Calculations with PBEsol in Quantum ESPRESSO 7.5, one candidate at a time, are used to find which of 10 films that contain gallium has an ionisation energy of 4.95 eV, allowing 0.04 eV. For every candidate, the band gap is known from previous calculations, as the following table shows.

```
candidate          crystal structure                     film  band gap (eV)
Al3Ga2AsP4(11-20)                R3m                    3.9 Å           1.94
Ga2In2As3P(010)                   Cm                    6.2 Å           0.32
GaIn3As2P2(010)                   Cm                   10.4 Å           0.87
Al2Ga5N7(110)                      –  11 Å, Al at the surface           1.65
GaSb(10-10)                 wurtzite                    7.5 Å           0.48
AlGa3SbAs3(010)                   Cm                   10.2 Å           0.57
GaInSbP(11-20)                   R3m                    8.4 Å           0.84
GaInAsN(11-20)                   R3m                    7.2 Å           0.19
Ga2SbAs(110)                       –   8 Å, Sb at the surface           0.44
Ga2In3As2P3(010)                Imm2                    4.1 Å           1.04
```

The choice is guided by a trend seen in earlier results for films that contain gallium: those with a larger band gap mostly have a higher ionisation energy as well.

The search starts with Ga2SbAs(110), which gives 4.41 eV. Being too low, the result points towards a larger band gap, so Ga2In3As2P3(010) is tried next. Its band gap is 1.04 eV, and it yields 4.94 eV. The result sits close enough to the target to settle the matter, and the search ends with this crystal after two runs.